# Finding the biaxial strain in the (001) plane at which MnNiF4 (Cmmm) reaches a given strain normal to the plane

Problem: find the biaxial strain in the (001) plane for which the strain normal to the plane of MnNiF4 (Cmmm) equals 2.03 % within a tolerance of 0.20 %. Calculations use PBEsol in VASP 6.6.1. Consider only -2, -1, +1 and +2 %, since runs at any other setting are not possible here.

The run at +1 % returns -0.95 %. The value so far is too low. Since a crystal that is stretched in a plane usually gets thinner across it, the next setting is -1 %. It gives 0.99 %. From the last two runs, a linear estimate gives -2.1 %. The run at the nearest setting, -2 %, yields 2.01 %. The result is within the tolerance of the target value, so no further run is needed. The search took three runs.